This search looks for the pressure giving Al2SbAs (P-4m2) a mean nearest-neighbour distance of 2.5073 Å, with a tolerance of 0.0030 Å. Each run is a PET-OMat-S calculation in UPET. For reference, the available settings are 0, 1, 2, 3 and 4 GPa, and no others.

First run at 0 GPa: 2.5594 Å. 1 GPa was chosen next because pressure usually brings the atoms closer together and the last value was too high. It comes out at 2.5448 Å.

By a linear estimate the target sits at about 3.6 GPa, so the next run is at the nearest available setting, 4 GPa. Result: 2.5069 Å. That is within the tolerance of the target, so the search stops here after three runs.